### Search over biaxial strain in the (111) plane for a target band gap in MgO (rock salt)

The target is a band gap of 3.70 eV for MgO (rock salt), with a tolerance of 0.05 eV. We vary the biaxial strain in the (111) plane and compute each setting with PBEsol in Quantum ESPRESSO 7.5. The setup permits runs at 0, +1.5, +3 and +4.5 %. No intermediate or further settings enter the calculation.

We start at +1.5 % and obtain 4.34 eV.

This is too high, and one run does not show which way to go, so we make a second run at +4.5 %. It gives 3.69 eV.

We accept +4.5 %, which gives 3.69 eV and thus meets the target after two runs.

The runs bracket 3.70 eV, and interpolation places it at approximately +4.45 %.